For La2AlFeO6 (Fm-3m), which pressure gives a density of 6.805 g/cm³, within 0.010 g/cm³? We answer this with calculations in VASP, using r2SCAN. A run may be requested at 0, 2.5, 5 and 7.5 GPa, but not at any other setting.

At 0 GPa, the starting point, the result is 6.642 g/cm³. The current value is too low. It is known that pressure raises the density, so the appropriate next step is 5 GPa, for which the value is 6.800 g/cm³. Since this is close enough to 6.805 g/cm³, the search ends at this point.